## Finding the pressure that gives In2AsP (P-4m2) the required lattice parameter c

The question is at which pressure the lattice parameter c of In2AsP (P-4m2) reaches 5.9959 Å, within 0.0030 Å. We answer it with GFN1-xTB calculations in tblite. Keep in mind that the calculations are available at 0, 0.5, 1 and 2 GPa and at no other settings.

At 0 GPa, the result is 6.0107 Å. The current value is too high, and pressure usually shortens the lattice parameters. This points to 0.5 GPa as the next setting. The run gives 5.9941 Å. This falls inside the tolerance, so no further runs are needed. In total the search took two runs. Exactly 5.9959 Å corresponds, by interpolation between the runs, to about 0.446 GPa.